## Search among crystals that contain magnesium for a set effective electron mass

Using VASP with r2SCAN, candidates among 13 crystals that contain magnesium are calculated one by one until one has an effective electron mass of 0.43 mₑ, within 0.01 mₑ. Relaxation of the structures was done separately, with PBE, before the runs listed here. Known minimum direct gap values for the candidates, from earlier calculations:

| candidate | minimum direct gap (eV) |
|---|---|
| Mg4HfSiO8 (C2/m) | 4.0 |
| MgCdSeS (P3m1) | 1.7 |
| MgTeO (R3) | 0.7 |
| Mg2Cd2SeS3 (Cmmm) | 0.5 |
| Mg4ZnS5 (C2/m) | 2.7 |
| Mg5TeSe4 (I-4m2) | 2.6 |
| Mg4SiGeO8 (C2/m) | 4.0 |
| MgCd4O5 (R3m) | 0.3 |
| Mg3PbS4 (R3m) | 2.0 |
| MgZn5O6 (Cm) | 1.5 |
| Mg4SiSnO8 (C2/m) | 3.6 |
| Mg3ZnSe2S2 (I4/mmm) | 1.7 |
| MgBe3O4 (Cm) | 6.3 |

For crystals that contain magnesium, earlier results link a larger minimum direct gap with a larger effective electron mass in most cases. Candidates are picked with this in mind. For Mg2Cd2SeS3, taken first, the effective electron mass is 0.21 mₑ. To bring the value up, Mg5TeSe4 is chosen (minimum direct gap 2.6 eV, larger). Result: 0.22 mₑ. The result lies below the target. The next candidate therefore has a larger minimum direct gap: Mg4HfSiO8, at 4.0 eV, which gives 0.44 mₑ. This is the crystal that was looked for, so the search stops here.